# Which of the crystals of four elements reaches a given minimum direct gap

Among 10 crystals of four elements, we look for one with a minimum direct gap of 1.171 eV within 0.040 eV, calculating the minimum direct gap with LDA in GPAW with local orbitals for one candidate at a time. A relaxation with r2SCAN+D3(BJ) provides the crystal structures used here. Each candidate comes with a known mean atomic mass, collected in the table below.

```
candidate    structure  mean atomic mass (u)
WMoSe3S             Pm                  91.5
HfPtSe2S2           Pm                  99.3
WMoSe2S2            Pm                  83.6
Bi2As4Te8Se         Cm                 121.2
WMoTe2S2            Cm                  99.9
Sc4Bi2Te8Se         Cm                 113.2
Zr2Sn2SeS7        P3m1                  60.3
Ga3SbTe4Se2         Pm                  99.9
H3C8N2O2          P2_1                  10.6
Sc3SbTe4Se2         Pm                  92.5
```

The choice follows a trend from earlier results for crystals of four elements: where the mean atomic mass is higher, the minimum direct gap is mostly smaller. We begin with WMoTe2S2, which gives 1.107 eV. The result is too low. A lower mean atomic mass points to Sc3SbTe4Se2, with 92.5 u, and the calculation gives 0.545 eV. The rule of thumb fails for Sc3SbTe4Se2, whose result moves away from the target. Other factors besides the mean atomic mass play a part. Since the result is too low, the next candidate has a lower mean atomic mass. We choose Zr2Sn2SeS7 (60.3 u) and obtain 1.164 eV. This crystal meets the target of 1.171 eV, and the search stops.